### Determination of the biaxial strain in the (0001) plane at which VMoS4 (P-6m2) attains a prescribed mean nearest-neighbour distance

At which biaxial strain in the (0001) plane does the mean nearest-neighbour distance of VMoS4 (P-6m2) come to 2.3729 Å, within 0.0006 Å? Calculations with PBE+D3(BJ), carried out in VASP, are used to answer this. The settings for which runs can be made are limited to -0.5, 0, +0.5 and +1 %. Values between or beyond these cannot be calculated.

The first run, at 0 %, gives 2.3688 Å.

The result so far is too low, and since stretching a crystal usually moves its atoms apart, the setting +0.5 % is the appropriate next step. It gives 2.3726 Å.

The result agrees with the target of 2.3729 Å within the tolerance, so the search is complete after two runs.